**Searching among films with (001) faces for a chosen net spin moment per atom**

Calculations with PBEsol, run in the unnamed code, are used here to find which of 9 films with (001) faces has a net spin moment per atom of 0.37 μB, within a tolerance of 0.08 μB, testing one candidate at a time. For each of the candidates, the mean nearest-neighbour distance is known from previous calculations:

| candidate | crystal structure | film | mean nearest-neighbour distance (Å) |
|---|---|---|---|
| NbVSe4(001) | P2_1/c | 11.5 Å | 2.396 |
| SrVPbO4(001) | – | 13 Å, Pb at the surface | 2.102 |
| Fe(001) | bcc | 17.0 Å | 2.406 |
| FeNi3Si4(001) | – | 9 Å, Fe at the surface | 2.287 |
| MnFeCo4(001) | – | 8 Å, Mn at the surface | 2.394 |
| Ba2CuP2O8(001) | C2/m | 19.8 Å | 1.737 |
| CoCu3(001) | C2/c | 7.0 Å | 2.404 |
| CoRu(001) | Cmcm | 7.8 Å | 2.388 |
| FeCo2(001) | – | 8 Å, Fe at the surface | 2.404 |

For films with (001) faces, earlier results suggest a useful rule: where the mean nearest-neighbour distance is larger, the net spin moment per atom is mostly larger too. This helps decide which candidate to try.

Starting with NbVSe4(001), we find a net spin moment per atom of 0.13 μB.

Too low, so we move to a larger mean nearest-neighbour distance. The choice is Fe(001), whose mean nearest-neighbour distance is 2.406 Å, and its result is 2.27 μB.

The result is above the target. Turning to a crystal with a smaller mean nearest-neighbour distance, we pick CoCu3(001) (2.404 Å) and get 0.39 μB.

This result is within the tolerance, and so this crystal is the answer to the search.